Screening of crystals of four elements for a target density

The question addressed is which of 13 crystals of four elements has a density of 7.69 g/cm³, within 0.20 g/cm³. The density is calculated one candidate at a time with rev-vdW-DF2 in VASP. The following table gives the mean atomic mass, already known, for each candidate.

```
candidate          mean atomic mass (u)
WMoSeS3 (R3m)                     75.82
WMo3Te6S2 (Pm)                   108.45
Cd2Si2As3Br3 (Cm)                 74.55
Sn2Te5SeC (P3m1)                 107.38
TaWMo2S8 (P3m1)                   67.76
MgGe2SnO5 (P3m1)                  40.92
ScGe2BiSe5 (P3m1)                 88.23
TiAlSb2O6 (Pmm2)                  41.44
MnGeSeS (Pm)                      59.65
BeAu2SiC2 (P-6m2)                 75.84
Sn2Te2SeS (P3m1)                 100.61
Pt4Te6SeS (P3m1)                 138.08
SnPbCO (R3m)                      88.48
```

In choosing candidates, use is made of earlier results for crystals of four elements, in which a higher density was mostly found where the mean atomic mass was higher.

A first calculation was made for Sn2Te2SeS, giving 5.93 g/cm³. To bring the result up, a candidate with a higher mean atomic mass is needed. The next calculation is for Pt4Te6SeS, with a mean atomic mass of 138.08 u, and gives 9.42 g/cm³. Drawing a straight line through the last two results gives a mean atomic mass of about 119.51 u for the target. Among those left, WMo3Te6S2 (108.45 u) is nearest, and it yielded 7.63 g/cm³. The result matches the target, 7.69 g/cm³, and this crystal is accepted. The search is completed after three runs.